The task is to pick, from 12 crystals that contain aluminium, one with a minimum direct gap of 5.637 eV, allowing 0.200 eV either way. The minimum direct gap of each candidate is calculated with PBE+D3 in CP2K 2026.2, one at a time.

For each candidate, the formation energy is known from previous calculations. These values are collected here.

| candidate | structure | formation energy (eV/atom) |
|---|---|---|
| Al5In2As5P2 | R3m | -0.44 |
| AlB5N6 | Amm2 | -1.06 |
| Al3Ga4As6P | I-4m2 | -0.45 |
| GaAlP2 | R3m | -0.59 |
| NaAlS2 | I4_1/amd | -1.24 |
| Al2GaP2N | I-4m2 | -0.64 |
| Al2SeS | P-6m2 | -0.85 |
| AlBN2 | P3m1 | -1.07 |
| AlBAs2 | P3m1 | -0.02 |
| GaAlSb2 | R3m | -0.18 |
| Al2SiO5 | P-1 | -2.95 |
| Al4Sb2AsP | Pm | -0.34 |

For crystals that contain aluminium, earlier results show that the formation energy and the minimum direct gap mostly move in opposite directions, so that a higher formation energy goes with a smaller minimum direct gap. We used this trend to pick the next candidate.

1. We start with Al5In2As5P2. Its minimum direct gap is 0.848 eV.
2. Since we are below the target, we look for a lower formation energy. For NaAlS2 it is -1.24 eV/atom, and the result is 2.421 eV.
3. If the result changes linearly with the formation energy through the last two points, the target lies at about -2.88 eV/atom. We therefore take Al2SiO5, whose formation energy of -2.95 eV/atom is the closest left, and get 5.700 eV.

This crystal fulfils the target of 5.637 eV. It is the one we were looking for, found after three runs.